**Setting the density of Co3NiSi8 (R-3m) through the pressure**

At what pressure does the density of Co3NiSi8 (R-3m) reach 5.56 g/cm³, to within 0.03 g/cm³? This is answered with a series of PET-OMAD-S calculations in UPET. Calculations can be carried out only at 0, 5, 10 and 20 GPa, so any answer is restricted to these settings.

At 0 GPa, the initial run yields 5.06 g/cm³. Because pressure raises the density and the current value is too low, the workflow selects 10 GPa as the next setting. It returns 5.34 g/cm³. A linear estimate from the last two results puts the target at roughly 17.9 GPa, so the next run is at 20 GPa. It gives 5.56 g/cm³. That is within the tolerance of the target value, and no further runs are needed.